It is to be determined which of 9 crystals of space group P3m1 reaches a density of states near the Fermi level of 0.367 states/eV per atom, with a tolerance of 0.010 states/eV per atom. The calculations are run one candidate at a time in GPAW 26.7.0, with LDA+SOC. All structures had been relaxed beforehand, with PBE+D3(BJ). Known values of mean atomic mass for all candidates are given in the following table.

```
candidate	mean atomic mass (u)
TiPtSe3S	85.32
ReWSe2S2	98.69
HfPtSe3S	107.09
Ti2TeS3	53.25
HfTeSe	128.35
HfWSe2S2	97.40
TaWSeS3	89.99
TaWSe2S2	97.81
HfTeS	112.72
```

The candidates were chosen with the help of a trend seen in earlier results for crystals of space group P3m1: where the mean atomic mass is higher, the density of states near the Fermi level is mostly lower. The first candidate is HfPtSe3S, for which 0.167 states/eV per atom is obtained. With the result below the target, TiPtSe3S is calculated next, as its mean atomic mass of 85.32 u is lower. This yields 0.365 states/eV per atom. This crystal is therefore the one that was sought, and the search ends after two runs.